Search over biaxial strain in the (001) plane for a set mean nearest-neighbour distance in HfTaNb2C4 (C2/m)

This brief seeks the biaxial strain in the (001) plane that brings the mean nearest-neighbour distance of HfTaNb2C4 (C2/m) to 2.220 Å within 0.002 Å, using MACE-MPA-0 in MACE. The available settings are limited to -3, -2, -1 and 0 %.

At 0 %, the first result is 2.250 Å. Current value: too high. As stretching a crystal usually moves its atoms apart, the search turns to -2 %, which returns 2.221 Å. This is within the tolerance, so the search ends.